## Searching crystals of space group P2_1/c for a target maximum zone-centre phonon frequency without LO shift

Among 12 crystals of space group P2_1/c, we look for a maximum zone-centre phonon frequency without LO shift of 1493.0 cm⁻¹, with a tolerance of 70.0 cm⁻¹. The maximum zone-centre phonon frequency without LO shift is calculated with r2SCAN+D3(BJ) in the unnamed code, one crystal after another. The table below lists the volume per atom of each candidate, taken from earlier calculations.

\begin{tabular}{lr}
\hline
candidate & volume per atom (Å³) \\
\hline
H11C19 & 10.198 \\
H4C5 & 9.162 \\
HC5SIO & 16.213 \\
H9C12S2NO & 10.723 \\
H9C14NO & 9.195 \\
H2SeC4N & 12.286 \\
C5Br4 & 21.356 \\
H10C14SNO & 9.788 \\
C5Cl4 & 18.068 \\
H3C4O & 9.936 \\
CdH6C2 & 10.008 \\
As2TeH4C & 19.393 \\
\hline
\end{tabular}

Earlier work on crystals of space group P2_1/c shows that their maximum zone-centre phonon frequencies without LO shift mostly fall as their volumes per atom grow, so the volume per atom of a candidate is a fair guide to its maximum zone-centre phonon frequency without LO shift.

First we calculate H10C14SNO and obtain 3230.9 cm⁻¹. Too high, so we pick a larger volume per atom. For C5Br4, with 21.356 Å³, we get 1529.2 cm⁻¹. This is the crystal we were after, which ends the search after two runs.